To locate the pressure that brings the minimum direct gap of MgSnN2 (P3m1) to 1.12 eV (tolerance 0.03 eV), we carried out a series of HSE06 calculations with VASP. Structural relaxation had been carried out beforehand using PBEsol. Calculations are available only at the following settings: 0, 4, 8, 12 and 16 GPa.

We began at 0 GPa, which yields 0.73 eV. The first run used the extreme setting and returned a value that was too low. This left settings on a single side of it, of which 4 GPa was tried next. The result was 0.86 eV.

Drawing a straight line through the two most recent runs gives an estimate of about 12.0 GPa. The nearest setting available is 12 GPa, which yields 1.11 eV. This agrees with the target of 1.12 eV within the tolerance, and the search ends after three runs.